Target: a lattice parameter a of 3.9016 Å for Ta3Si5 (P4/mmm), within 0.0060 Å. Setting: pressure. Method: r2SCAN in VASP. Calculations are available only at 0, 5, 10 and 15 GPa.

A first run at 0 GPa yields 4.0201 Å. The current result is too high. It is known that pressure usually shortens the lattice parameters. The search therefore moves to 5 GPa, which gives 3.9770 Å. The last two runs suggest, by a straight line, about 13.7 GPa. The closest setting we can use is 15 GPa. It yields 3.9006 Å. This is within the tolerance of the target, so the search stops.